### Search over pressure for a chosen density of BAs (zinc blende)

This section looks for the pressure that gives BAs (zinc blende) a density of 5.480 g/cm³, within 0.020 g/cm³. All runs use PBE in ABINIT. Calculations are available only at 0, 2.5, 5, 7.5 and 10 GPa.

Run 1 is at 7.5 GPa and gives 5.385 g/cm³.

A result that is too low calls for a change of setting. The change is chosen because pressure raises the density. 10 GPa is taken next. It yields 5.467 g/cm³.

The tolerance is met. The search took two runs in total.